Here the question is which of 13 crystals of space group P3m1 that contain nitrogen reaches a lattice parameter a of 2.620 Å, within 0.020 Å. We answer it by calculating one candidate after another with rev-vdW-DF2 in VASP 6.6.1.

The table below lists the mean atomic mass of each candidate, which is already known.

```
candidate,mean atomic mass (u)
Al2Ga2AsN3,38.79
AlB3As2N6,24.44
Ta4MoN4Cl4,78.28
FeSnN2,50.64
GaB5PN5,18.73
In2B4P3N3,33.99
GaH2N,21.44
Al3Sb2As3N4,50.44
CuBiNF,76.38
GaBSbN,54.08
Al4In2SbN5,44.11
Al4In2AsN5,40.21
Al4In2PN5,36.55
```

The search draws on a trend among crystals of space group P3m1 that contain nitrogen: in earlier results, those with a higher mean atomic mass mostly show a larger lattice parameter a.

We begin with FeSnN2 and obtain 3.126 Å. The value lies above the target, and GaB5PN5, with a lower mean atomic mass of 18.73 u, comes next. The calculation yields 2.612 Å. This crystal fits the target of 2.620 Å, and the search concludes after two runs in total.